For InHF2 (P4/mmm), the biaxial strain in the (001) plane is sought at which the minimum direct gap equals 2.150 eV to within 0.010 eV. The runs are done with PBEsol in Quantum ESPRESSO 7.5. Runs are available only at -2.4, -1.6, -0.8 and 0 %.

The run at -1.6 % comes first and gives 2.325 eV. Too high, but the direction is not yet known, so the next run is at -2.4 %. It gives 2.417 eV. A linear estimate points to roughly -0.08 %, so the next run is at the nearest setting, 0 %. It gives 2.145 eV. The target of 2.150 eV is met within the tolerance, and the search is complete.